Matching a target formation energy within crystals of space group P-3m1

Which of 11 crystals of space group P-3m1 has a formation energy of -1.236 eV/atom, within 0.060 eV/atom? The formation energy is calculated with rev-vdW-DF2 in CP2K, one candidate at a time.

Earlier calculations have already determined the mean nearest-neighbour distance of each candidate. These values are listed here.

```
candidate    mean nearest-neighbour distance (Å)
Al3Pd2                                    2.5472
K2PtF6                                    2.1596
ZrTi2S6                                   2.4711
Na2PtF6                                   2.1042
ZrTa2C3                                   2.2482
Hf2PtSe2S4                                2.5256
TaNbN2                                    2.2203
Ti3Nb3Al2C4                               2.2659
Rb2PtF6                                   2.1927
Cs2PtF6                                   2.2393
Cd2Bi2Se5                                 2.8783
```

Among crystals of space group P-3m1, earlier results show a common trend: the larger the mean nearest-neighbour distance, the higher the formation energy, in most cases. This trend directs the search.

The calculation for ZrTi2S6, the first candidate, gives a formation energy of -1.613 eV/atom.

This is too low, so a crystal with a larger mean nearest-neighbour distance is taken next: Al3Pd2, with 2.5472 Å. It gives -0.743 eV/atom.

From a linear estimate, the target corresponds to a mean nearest-neighbour distance of roughly 2.5041 Å. We therefore calculate Hf2PtSe2S4, whose mean nearest-neighbour distance of 2.5256 Å is nearest to this, and obtain -1.207 eV/atom.

The search ends here after three runs: this crystal meets the target.